Solution: the pressure needed for a given mean nearest-neighbour distance of Si2GeSnO8 (Imm2)

At which pressure does the mean nearest-neighbour distance of Si2GeSnO8 (Imm2) reach 1.788 Å, within 0.001 Å? Calculations with SevenNet-0 in SevenNet answer this. The available settings are 0, 5, 10 and 15 GPa, and no other values can be run.

Starting at 5 GPa, we obtain 1.807 Å. It is known that pressure usually brings the atoms closer together. Since the value so far is too high, this points the search toward 10 GPa, and that setting gives 1.797 Å.

The linear estimate from the last two runs is about 14.5 GPa. The closest setting we can use is 15 GPa, and there the result is 1.788 Å. No more runs are needed, since this result is within the tolerance of the target.